Which of 16 point defects in crystals that contain zirconium has a change in volume per atom of 3.030 %, to within 0.100 %, is determined by calculating one candidate after another with rev-vdW-DF2 in VASP.

Values of distance to the site's neighbours from earlier calculations are given below for all candidates.

| candidate | crystal structure | defect | mean distance to neighbours (Å) |
|---|---|---|---|
| ZrSnSe2S2 | P3m1 | As-doped, cell of 24 atoms | 2.6933 |
| ZrWSb2Cl2 | P-6m2 | 25% Se | 2.6159 |
| Zr2Te3Se | P3m1 | 8.33% I, −0.5% biaxial strain in the (0001) plane | 2.9899 |
| ZrHf3Te4Se4 | P3m1 | As-doped, cell of 36 atoms | 2.6505 |
| Zr2HfS6 | P-3m1 | Ti-doped, cell of 36 atoms | 2.4708 |
| ZrMoTe4 | P-6m2 | 25% Br | 2.7036 |
| ZrTiTeSe3 | Pm | Sn-doped, cell of 24 atoms | 2.8139 |
| Zr2TiVS8 | P-3m1 | Se-doped, cell of 36 atoms | 2.5836 |
| ZrHf4S10 | C2/m | 10% As | 2.7180 |
| ZrPtSe3S | P3m1 | N-doped, cell of 24 atoms | 2.1688 |
| ZrTi2S6 | P-3m1 | 4.17% Br | 2.7500 |
| ZrHf2Se4S2 | P3m1 | Mo-doped, cell of 36 atoms | 2.5415 |
| ZrHf2Se3S3 | P3m1 | Cl-doped, cell of 36 atoms | 2.6765 |
| ZrTi2Se3S3 | P3m1 | 16.7% As | 2.6711 |
| ZrHfS4 | C2/m | 16.7% Bi | 2.7628 |
| ZrWSeS3 | P3m1 | Re-doped, cell of 24 atoms | 2.4453 |

In earlier results for point defects in crystals that contain zirconium, the distance to the site's neighbours and the change in volume per atom mostly increase together. This relation, limited to point defects in crystals that contain zirconium, served as a guide in the search.

A first calculation is performed for Re-doped ZrWSeS3 and yields a change in volume per atom of -0.414 %.

A crystal with a larger distance to the site's neighbours is required because the result lies below the target. Sn-doped ZrTiTeSe3, with a distance to the site's neighbours of 2.8139 Å, is calculated next and gives 3.039 %.

This crystal is thus the one sought, and no further candidates were calculated. In total, two runs were made.